How we set the band gap of MgZn2S3 (P3m1) by changing the biaxial strain in the (0001) plane

We wanted to find the biaxial strain in the (0001) plane at which MgZn2S3 (P3m1) had a band gap of 2.10 eV, give or take 0.02 eV. For that we ran LDA in GPAW. Only the settings 0, +1, +2 and +3 % are admissible for the calculations.

Our first try was at 0 %, which came out at 2.31 eV. That first run, at the outermost setting, gave a value that was too high. Nothing lay past it, so we went the other way to +1 %, and the result was 2.24 eV.

The linear estimate from the last two runs put the target at about +3.0 %, so we went to +3 %, the nearest available setting. That gave 1.98 eV. From the last two runs, a linear estimate gave about +2.1 %. We could not run exactly there, so we took +2 % and got 2.11 eV. This result was close enough to the target of 2.10 eV, and the search ended after four runs.